Volume per atom of SiC (zinc blende) as a function of biaxial strain in the (111) plane

This search varies the biaxial strain in the (111) plane for SiC (zinc blende). The target is a volume per atom of 10.30 Å³, give or take 0.02 Å³. The calculations use PET-OMat-S in UPET 0.3.1. Runs are possible only at -1, -0.5, 0, +0.5 and +1 %.

A run at 0 % comes first. It gives 10.48 Å³. The current value is too high. The next setting follows from physics, because stretching a crystal usually gives it more volume. We choose −0.5 %. It yields 10.38 Å³. Drawing a straight line through the last two results gives about −0.90 %. The nearest setting we can use is −1 %. There the value is 10.29 Å³. The tolerance is met, so the search ends. It took three runs in total.